A target electron affinity among sheets that contain tin

We are looking among 9 sheets that contain tin for one with an electron affinity of 5.757 eV, give or take 0.100 eV. Each candidate is calculated separately with PBE in GPAW. Here is the band gap of each candidate, as found in earlier calculations.

| candidate | band gap (eV) |
|---|---|
| PbSnS2 | 1.191 |
| Sn4Te3Se | 0.757 |
| CrSnTe3 | 0.310 |
| GeSn3O4 | 2.649 |
| Mg2SnTeSe6 | 1.048 |
| TiSn3SeS7 | 0.533 |
| ZrSn3SeS7 | 0.641 |
| SiSn2S6 | 1.278 |
| GeSnCl4 | 2.392 |

In earlier results for sheets that contain tin, the electron affinity was mostly smaller where the band gap was larger. This tells us which candidate to try next.

We start with PbSnS2: 3.181 eV. The result falls short, so we pick TiSn3SeS7, whose band gap is smaller at 0.533 eV. We get 5.936 eV. The linear estimate from the last two results is a band gap of about 0.576 eV. Of those left, ZrSn3SeS7 is nearest at 0.641 eV: 5.868 eV. Too high, which points to a larger band gap. Sn4Te3Se, at 0.757 eV, gives 3.447 eV. Look at the interval first. The rule and the results put the wanted band gap between 0.641 eV and 0.757 eV. Then look at what is still untried: none of it lands in that interval. That leaves ZrSn3SeS7 as the closest result, at 5.868 eV, after four runs.